We look among 13 crystals that contain bismuth for a mean nearest-neighbour distance of 2.0267 Å within 0.0400 Å, calculating one candidate after another with LDA in CP2K.

The table gives the known mean atomic mass for every candidate.

| candidate | structure | mean atomic mass (u) |
|---|---|---|
| Bi2Sb2Se3S3 | Cm | 99.46 |
| SnBiSbSe4 | R3m | 109.33 |
| TiAlBi2O6 | Fm-3m | 58.88 |
| GaBi | zinc blende | 139.35 |
| GeBiSb3Te7 | P3m1 | 128.34 |
| AlInBi2 | R3m | 139.94 |
| AlGa3Bi3As | Pmm2 | 117.25 |
| BiSb3Te2Se4 | Cm | 114.53 |
| CoBiO3 | R3c | 63.18 |
| Bi5SbS6 | P3m1 | 113.25 |
| AlBBiAs | R3m | 80.42 |
| BiSb3Te6 | Cm | 133.99 |
| BiI3 | R-3 | 147.42 |

The choice is guided by earlier results for crystals that contain bismuth: a higher mean atomic mass mostly means a larger mean nearest-neighbour distance.

The first candidate is Bi2Sb2Se3S3, with a mean nearest-neighbour distance of 2.6285 Å. Above the target, so a lower mean atomic mass is needed: TiAlBi2O6, at 58.88 u, gives 2.0511 Å. This is the crystal sought. The search took two runs.